Among 12 crystals of space group P4/mmm that contain oxygen, which has a bulk modulus of 154 GPa, within 2 GPa? To find out, we calculated the bulk modulus of one candidate at a time with PET-OMAD-S in UPET 0.3.1. Below, the candidates are listed together with their mean nearest-neighbour distance from earlier calculations.

| candidate | mean nearest-neighbour distance (Å) |
|---|---|
| WSeO6 | 1.84 |
| Ba2TaGaO6 | 2.14 |
| Sr2ScAsO6 | 2.07 |
| Ba2TaInO6 | 2.18 |
| WTeO6 | 1.91 |
| WSO6 | 1.75 |
| Mg3ZnO4 | 2.10 |
| Sr2ScVO6 | 2.07 |
| Sr2VInO6 | 2.09 |
| WS2O | 2.11 |
| CrMoO6 | 1.82 |
| SrCuO2 | 2.10 |

The choice is guided by earlier results for crystals of space group P4/mmm that contain oxygen: those with a larger mean nearest-neighbour distance mostly have a lower bulk modulus.

We started with Mg3ZnO4, which gives 172 GPa. The value lies above the target. A crystal with a larger mean nearest-neighbour distance is therefore next: Ba2TaGaO6, whose mean nearest-neighbour distance is 2.14 Å. It gives 153 GPa. The search is complete: this is the crystal being looked for.